At which biaxial strain in the (001) plane does the volume per atom of Ga2AsP (Pmn2_1) come to 21.345 Å³, within 0.050 Å³? We answer this with r2SCAN runs in the unnamed plane-wave code. We can run the calculations only at -2, -1, 0, +1 and +2 %.

The run at +2 % gives 21.931 Å³. The current value is too high. Because stretching a crystal usually gives it more volume, the search continues with 0 % and gets 21.451 Å³. Still short of the target after a step in the right direction. A run further on, at -1 %, gives 21.202 Å³. Neither -1 % nor 0 % gives a result within the tolerance of the target value, although 21.345 Å³ lies between them and the two settings are neighbours. 0 % is closer, at 21.451 Å³. Drawing a straight line between the two results, the target falls at about -0.4 %.